Finding the biaxial strain in the (001) plane that gives GaIn5As6 (Cm) a chosen mean nearest-neighbour distance

The biaxial strain in the (001) plane is varied until the mean nearest-neighbour distance of GaIn5As6 (Cm) comes to 2.590 Å, within 0.001 Å. The runs use AM05 in SIESTA. The search is limited to the settings 0, +1.2, +2.4 and +3.6 %, since runs are possible there and nowhere else.

The first setting is +1.2 %, and it gives 2.601 Å. So far the result is too high. It is known that stretching a crystal usually moves its atoms apart. This points to 0 % as the next setting, which gives 2.590 Å. That lies within the tolerance around the target of 2.590 Å. The search stops here.